# Searching among crystals of space group P6_3/mmc for a given density

Using PBE+D3(BJ) in CP2K 2026.2, we calculate the density of 13 crystals of space group P6_3/mmc one at a time until one reaches 2.3 g/cm³, within 0.2 g/cm³. The following list gives the known mean atomic mass for all candidates.

<table>
<tr><th>candidate</th><th>mean atomic mass (u)</th></tr>
<tr><td>CuBr</td><td>71.72</td></tr>
<tr><td>CaMg2</td><td>29.56</td></tr>
<tr><td>SnS2</td><td>60.94</td></tr>
<tr><td>CdAgN</td><td>78.10</td></tr>
<tr><td>ZnAgN</td><td>62.42</td></tr>
<tr><td>SnC</td><td>65.36</td></tr>
<tr><td>NaSb</td><td>72.38</td></tr>
<tr><td>InSe</td><td>96.90</td></tr>
<tr><td>GaInO3</td><td>46.51</td></tr>
<tr><td>CsMgCl3</td><td>52.71</td></tr>
<tr><td>AlInS3</td><td>47.60</td></tr>
<tr><td>Na2InSn</td><td>69.88</td></tr>
<tr><td>NaS</td><td>27.52</td></tr>
</table>

Among crystals of space group P6_3/mmc, a higher mean atomic mass has mostly gone together with a higher density in earlier results. This trend, which we apply only within crystals of space group P6_3/mmc, guides our choice. The first candidate is InSe, whose density comes out at 5.4 g/cm³. The result is too high, so we pick SnC, which has a lower mean atomic mass of 65.36 u. Its calculation gives 4.8 g/cm³. That is too high, so the next candidate should have a lower mean atomic mass: AlInS3, with 47.60 u, which gives 3.8 g/cm³. Since the result is above the target, we turn to a crystal with a lower mean atomic mass, namely NaS (27.52 u). It gives 2.2 g/cm³. We have therefore found the crystal in question and can stop here.